Here we search for the strain along [100] under uniaxial stress that gives Mn2Fe3Co3 (Pmm2) a density of states near the Fermi level of 0.96 states/eV per atom, with a tolerance of 0.01 states/eV per atom, by running r2SCAN calculations in VASP. Before these calculations, the crystal structures had been relaxed with a different method, PBEsol. Runs are available at 0, +1.2, +2.4 and +3.6 % and at no other settings.

Our starting point is 0 %, which gives 1.08 states/eV per atom. The value from the first run, made at the end of the range, is too high. The remaining settings all lie on one side, so +2.4 % comes next. It yields 1.01 states/eV per atom. Drawing a straight line through the last two results, we expect the target near +4.1 %. We run at +3.6 %, the closest setting we can use, and get 0.96 states/eV per atom. That result is close enough to 0.96 states/eV per atom, and we can stop.

For reference, here are all the runs from this section, in the order they were carried out.

| strain (%) | DOS within 0.2 eV of the Fermi level (states/eV per atom) |
|---|---|
| 0 | 1.08 |
| 2.4 | 1.01 |
| 3.6 | 0.96 |